This report tracks a search: we vary the strain along [0001] under uniaxial stress for Ga3InN4 (P3m1) until its band gap reaches 0.742 eV within 0.010 eV, calculating with PBEsol in VASP. We restrict the search to -3, -2, -1 and 0 %, since the setup allows runs at these settings only.

At 0 %, the first calculation yields 0.676 eV.

Because the first run starts at the end of the available range and falls short of the target, the search continues only on the remaining side. Setting -1 % follows and yields 0.749 eV. This falls within the tolerance, which completes the search in two runs.